The search covers 9 crystals that contain caesium, looking for a Fermi velocity of 3.766 ×10⁵ m/s give or take 0.200 ×10⁵ m/s. Each candidate is calculated in turn, with PBEsol in GPAW 26.7.0. From earlier calculations, the candidates have the following values of mean nearest-neighbour distance.

```
candidate  structure  mean nearest-neighbour distance (Å)
CsTiSeO         Pmm2                               2.3079
Cs2Rb           Fmmm                               5.0703
CsVO2         P4/mmm                               2.4702
Cs3Rb          Fm-3m                               5.0872
CsBi          P4/mmm                               3.5274
CsTlH2          R-3m                               2.6956
CsSi            Cmcm                               3.0104
CsK           P4/mmm                               4.8383
CsN2          I4/mmm                               1.7777
```

Earlier results for crystals that contain caesium show that those with a larger mean nearest-neighbour distance mostly have a higher Fermi velocity. This guides the choice here, though the rule is drawn from crystals that contain caesium only.

First candidate: Cs2Rb. It gives 4.400 ×10⁵ m/s. Since the value is too high, CsK is chosen for its smaller mean nearest-neighbour distance of 4.8383 Å. Its result is 4.915 ×10⁵ m/s. This breaks the rule of thumb, as CsK lies further from the target. Mean nearest-neighbour distance is not everything, so the search carries on. Since the value is too high, CsBi is chosen for its smaller mean nearest-neighbour distance of 3.5274 Å. Its result is 8.822 ×10⁵ m/s. Against the rule of thumb, CsBi ends up further from the target. Clearly mean nearest-neighbour distance is not the only factor. The search goes on. Since the value is too high, CsN2 is chosen for its smaller mean nearest-neighbour distance of 1.7777 Å. Its result is 3.886 ×10⁵ m/s. This is the crystal that was looked for, so the search ends here.